Calculations with HSE06, run in the unnamed code, are used to locate the biaxial strain in the (11-20) plane at which the mean nearest-neighbour distance of BP (wurtzite) comes to 1.9637 Å, with a tolerance of 0.0007 Å. Calculations are available at 0, +0.75, +1.5 and +2.25 % and at no other settings.

The first run, at 0 %, gives 1.9537 Å.

The value so far is too low. Since stretching a crystal usually moves its atoms apart, the next setting is +1.5 %, which gives 1.9637 Å. This lies within the tolerance of the target, and the search ends after two runs.